The biaxial strain in the (100) plane is to be found at which PtReTe2S2 (Imm2) has a volume per atom of 24.405 Å³, within 0.070 Å³. Calculations are done with PET-OMat-S in UPET 0.3.1. The available settings are limited to -2, -1, 0, +1 and +2 %.

At -2 %, the first result is 23.706 Å³. So far the result is too low. It is known that stretching a crystal usually gives it more volume. The next setting was therefore 0 %, which gave 24.387 Å³. With this, the target of 24.405 Å³ is matched within the tolerance. The search ends here.